The aim is to identify, among 16 crystals that contain lead, one with a volume per atom of 16.876 Å³ (within 1.000 Å³), calculating candidates one after another with PBE+D3(BJ) in GPAW.

Each candidate's mean atomic mass, known before the search, is shown below.

| candidate | structure | mean atomic mass (u) |
|---|---|---|
| CdPbSeS | P-6m2 | 107.7 |
| KPb2 | cubic Laves | 151.2 |
| ZrPbBr2O2 | P4mm | 81.7 |
| VPbSe3S | P3m1 | 87.9 |
| SiPbP2 | R3m | 74.3 |
| Si4PbC5 | I-4 | 38.0 |
| PbBi4Te7 | P-3m1 | 161.4 |
| CdPbI4 | P3m1 | 137.9 |
| ZrGePb2O6 | I4mm | 67.4 |
| ZrGePb2O6 | Amm2 | 67.4 |
| SrPbAsI | Pmm2 | 124.2 |
| GePbAs2 | Cm | 107.4 |
| Zn3Pb2P2O2 | I4/mmm | 78.3 |
| ZrPbTe4 | Cmc2_1 | 134.8 |
| ZnPbI4 | P3m1 | 130.0 |
| PbSO | P4/nmm | 85.1 |

The choice of candidates was guided by earlier results for crystals that contain lead, in which those with a higher mean atomic mass mostly show a larger volume per atom.

1. The first candidate is PbBi4Te7, with a calculated volume per atom of 33.416 Å³.
2. The value lies above the target. The search therefore moves to GePbAs2, whose mean atomic mass of 107.4 u is lower, and obtains 25.270 Å³.
3. Next, Si4PbC5 is chosen, since its mean atomic mass of 38.0 u lies nearest to 51.8 u, where a straight line through the last two results meets the target. It gives 11.536 Å³.
4. Since the value falls short, a candidate with a higher mean atomic mass comes next. That is ZrGePb2O6 (Amm2) (67.4 u), which gives 13.744 Å³.
5. Below target. Next is Zn3Pb2P2O2, chosen for its higher mean atomic mass (78.3 u), with the result 16.443 Å³.

Because this result lies within the tolerance, this crystal is the one sought, identified after five runs.